**Searching crystals that contain fluorine for a wanted maximum zone-centre phonon frequency without LO shift**

Question: which of these 10 crystals that contain fluorine reaches a maximum zone-centre phonon frequency without LO shift of 217 cm⁻¹, within 10 cm⁻¹? We answer it with PET-MAD-S 1.6 in UPET 0.3.1, one candidate per run.

Earlier calculations provide one more number per candidate, the bulk modulus. See the table.

\begin{tabular}{lrr}
\hline
candidate & structure & bulk modulus (GPa) \\
\hline
BaSrF4 & R-3m & 66 \\
CaPbF4 & P2\_1/m & 53 \\
CsTlBrF & P4mm & 15 \\
Ba3CdF8 & Pm-3m & 67 \\
Cs4RbF5 & C2/m & 24 \\
BaSrCu2S2F2 & P4mm & 68 \\
KYF4 & R-3m & 57 \\
NaAsNF & R3m & 70 \\
LaMg2Te3F & P-6m2 & 56 \\
HfNF & half-Heusler & 228 \\
\hline
\end{tabular}

This rule holds for crystals that contain fluorine in earlier results: if the bulk modulus is higher, the maximum zone-centre phonon frequency without LO shift is mostly higher too. It guides the search. The search begins with Ba3CdF8, which gives 340 cm⁻¹. The value is above the target. So the next crystal should have a lower bulk modulus. CsTlBrF has 15 GPa, and it gives 222 cm⁻¹. This matches the target of 217 cm⁻¹. The search ends here.